The task is to find the pressure at which the lattice parameter c of Hf3Pt (P6_3/mmc) reaches 5.017 Å, to within 0.006 Å. Calculations with PBEsol in GPAW are used to answer it. For this study, calculations are possible at 0, 2.5, 5 and 10 GPa and at no other setting.

We began at 0 GPa, which gives 5.056 Å.

The value so far is too high. Since pressure usually shortens the lattice parameters, the next setting is 2.5 GPa, on the side this indicates. It gives 5.019 Å. The value falls within tolerance, which concludes the search after two runs.